At which biaxial strain in the (001) plane does the band gap of SiC (zinc blende) reach 0.92 eV, within 0.02 eV? Calculations with PBE in GPAW answer this. We can compute the crystal only at 0, +1, +2 and +3 %.

At 0 %, the calculation returns 1.37 eV.

No setting lies past the first one, and that first run gives a value that is too high. The search therefore turns to the remaining side and tries +1 %, which produces 1.21 eV.

A straight line through the last two runs reaches the target at about +2.8 %. The nearest available setting is +3 %, and it gives 0.91 eV.

This result lies close enough to the target of 0.92 eV, and the search ends after three runs.